Finding the biaxial strain in the (110) plane for a target mean nearest-neighbour distance in TiSiC2 (P-4m2)

This search concerns TiSiC2 (P-4m2) and its mean nearest-neighbour distance. The target is 1.933 Å, with a tolerance of 0.001 Å. The setting to vary is the biaxial strain in the (110) plane, and the runs use PET-MAD-S 1.6 in UPET. Runs can be carried out at -2.4, -1.6, -0.8 and 0 % and at no other settings.

A first calculation at -2.4 % yields 1.923 Å. At this point the value is too low. The relevant fact is that stretching a crystal usually moves its atoms apart. This points to -1.6 % as the next setting. The run gives 1.928 Å. The last two runs define a straight line. That line meets the target at about -0.80 %. The next run is at the nearest available setting, -0.8 %, and gives 1.932 Å. The result falls inside the tolerance. The search is complete.